This search concerns Ga (Cmce). We want its surface energy to come to 0.924 J/m², within 0.020 J/m², by choosing the thickness of a film with (010) faces. Each setting is calculated with PBEsol in VASP 6.6.1. The runs are limited to 3.8, 7.6, 11.5 and 15.3 Å.

The first run is at 11.5 Å. It gives 1.027 J/m². This value is too high. One run does not show which way to go. So we make a second run at 3.8 Å. It gives 0.744 J/m². The runs at 3.8 Å and 11.5 Å bracket the target. We try 7.6 Å, which lies between them. The result is 0.925 J/m². This value is close enough to the target. No further runs are needed.